**Biaxial strain in the (110) plane as a control parameter for the density of SiO2 (P4_12_12)**

The density of SiO2 (P4_12_12) was calculated with DFTB+ at the non-SCC DFTB level for several values of the biaxial strain in the (110) plane, until a value of 2.320 g/cm³ was reached within 0.007 g/cm³. The search is limited to the values 0, +1, +2 and +3 %, at which calculations can be performed.

A value of 2.461 g/cm³ resulted from the initial run at 0 %. The value obtained so far was too high. Since stretching a crystal usually lowers its density, the search moved to +1 %, which gave 2.413 g/cm³. Linear estimation from the last two runs gives approximately +2.9 %. The calculation was therefore performed at +3 %, the nearest setting available, and gave 2.321 g/cm³. This is within the tolerance, and the search was therefore ended.